At which share of Al replaced by In does Sc2Al (P6_3/mmc) reach a lattice parameter a of 4.852 Å, within 0.002 Å? Runs with PBEsol in VASP answer this. The available settings are 0, 8.33, 16.67 and 25 %, and no others can be run.

The first calculation, at 25 %, returns 4.889 Å. Starting at an end of the range gave a value that was too high. That leaves settings on one side only. The next run uses 16.67 % and gives 4.875 Å. The last two runs put the target at about 3.0 % on a straight line. The closest setting, 0 %, gives 4.853 Å. Close enough to the target of 4.852 Å. Search finished.